Using rSCAN in GPAW, we search for the biaxial strain in its plane at which the film height of CuF2 (single layer) equals 1.856 Å to within 0.005 Å. Here the choice is limited: a run can be performed at -1.2, 0, +1.2 and +2.4 %, and at no other setting.

We begin at 0 %, where the calculation yields 1.928 Å.

The value is above the target, but from one run alone we cannot tell in which direction to go. A second run at +2.4 % gives 1.857 Å. That falls within the tolerance, so no further runs are needed, and the search is complete after two runs.